# Search for the share of Ti replaced by Nb that gives ZrTi2 (P-6m2) the wanted lattice parameter c

Using VASP with r2SCAN, a series of runs for ZrTi2 (P-6m2) was made to locate the share of Ti replaced by Nb that gives a lattice parameter c of 2.795 Å to within 0.005 Å. Runs are restricted to 0, 25, 50, 75 and 100 %.

Starting at 25 %, the calculation yields 2.898 Å.
With the result too high and no direction yet known, a second calculation at 50 % gives 2.865 Å.
The last step went in the right direction but not far enough, so the next run is at 75 %, which gives 2.808 Å.
Moving in the same direction but further, to 100 %, yields 2.784 Å.
For the neighbouring settings 75 % and 100 %, the results lie on either side of 2.795 Å, yet neither is close enough. The search therefore ends without a match. The nearest result, 2.784 Å, belongs to 100 %, and a linear estimate puts the target at about 89 %.